Calculations with MACE-MPA-0+D3(BJ), run in MACE 0.3.16, were set up to find the biaxial strain in the (001) plane at which the density of SiSn (Imm2) reached 4.619 g/cm³, give or take 0.009 g/cm³. Only a fixed set of settings was available for the simulations: -1.2, 0, +1.2 and +2.4 %.

The first run, at 0 %, gave 4.599 g/cm³.

The value so far was too low. Since stretching a crystal usually lowers its density, the next run used -1.2 %, which gave 4.643 g/cm³. Although 4.619 g/cm³ fell between the values for -1.2 % and 0 %, neither was within the tolerance, and no setting lay between them. 0 % was the closer, giving 4.599 g/cm³. A straight-line estimate between the pair placed the target at about -0.5 %.